The question is which of 11 films that contain aluminium has an ionisation energy of 6.6 eV, within 0.1 eV. We calculate the ionisation energy with PBEsol in SIESTA 5.4.2, one candidate at a time. The crystal structures were relaxed beforehand with PBE, a different method from the one used for these values. The table below lists the band gap of each candidate, taken from earlier calculations.

| candidate | crystal structure | film | band gap (eV) |
|---|---|---|---|
| AlGa2As3(11-20) | P3m1 | 4.1 Å | 1.77 |
| AlCuS2(110) | I-42d | 5.7 Å | 1.12 |
| Lu2Sc4Al3N9(10-10) | – | 8 Å, Lu at the surface | 0.52 |
| Al2GaIn2P5(010) | Cm | 6.0 Å | 0.58 |
| YAl3N4(11-20) | P3m1 | 4.9 Å | 1.62 |
| Al5As4P(11-20) | R3m | 4.0 Å | 2.02 |
| ScAl2Ga3N6(100) | – | 10 Å, Sc at the surface | 2.29 |
| YAlO3(11-20) | R-3c | 8.0 Å | 3.88 |
| Al3B2As3P2(11-20) | R3m | 7.5 Å | 0.81 |
| Al2O3(110) | C2/m | 8.6 Å | 3.12 |
| ScAlO3(11-20) | R3c | 7.7 Å | 3.64 |

Within films that contain aluminium, earlier results link a larger band gap to a higher ionisation energy in most cases. This relation shapes the choice of candidates.

A first run for AlGa2As3(11-20) yields 5.4 eV.

The target lies higher, so we went to a crystal with a larger band gap: ScAlO3(11-20), at 3.64 eV, which gives 6.6 eV.

This crystal meets the target within the tolerance, so no further candidates were needed after two runs.